A search was made for the strain along [110] under uniaxial stress that brought the mean nearest-neighbour distance of WO3 (P4/ncc) to 1.810 Å, within 0.001 Å, using calculations with r2SCAN in the unnamed plane-wave code. Runs were possible only at the following settings: -3, -1.5, 0, +1.5 and +3 %.

The first run, at 0 %, gave 1.818 Å.

The current value was too high, and because stretching a crystal usually moves its atoms apart, the search turned to the side this implied. At -3 % the result was 1.810 Å. The value was within the tolerance, so the search concluded after two runs.